### Matching a target maximum zone-centre phonon frequency without LO shift within crystals of four elements

From 9 crystals of four elements, find one with a maximum zone-centre phonon frequency without LO shift of 377.03 cm⁻¹, to within 10.00 cm⁻¹. Candidates are calculated singly with PET-OMat-S in UPET. For all candidates, the mean atomic mass is given below:

| candidate | mean atomic mass (u) |
|---|---|
| ZrTiNbN3 (P3m1) | 45.67 |
| SrFe2SnO6 (P4/mmm) | 41.40 |
| Na2Al2SiSn (P4mm) | 41.12 |
| AlNiCuW (P4mm) | 83.27 |
| Al6Co2NiRu3 (Cmmm) | 53.47 |
| HfMn3Fe3Ge6 (P2) | 72.82 |
| FeNiPdPt (Cmmm) | 104.01 |
| Sc6SiSnB (P-6) | 47.48 |
| HfNbV2O8 (P2) | 41.77 |

Guide for the choice: in earlier results for crystals of four elements, the maximum zone-centre phonon frequency without LO shift is mostly lower where the mean atomic mass is higher. The search begins with Al6Co2NiRu3, which gives 359.58 cm⁻¹. Below the target: a lower mean atomic mass is needed, and ZrTiNbN3, at 45.67 u, gives 529.18 cm⁻¹. By a linear estimate from the last two results, the target lies at a mean atomic mass near 52.67 u. Closest among the rest is Sc6SiSnB, at 47.48 u, which gives 425.84 cm⁻¹. Final answer: not found. The search aimed at 377.03 cm⁻¹ and was guided by a rule which, with the results in hand, puts the required mean atomic mass between 47.48 u and 53.47 u. Every untried candidate lies outside this range. Over the three runs, the closest result was 359.58 cm⁻¹, for Al6Co2NiRu3.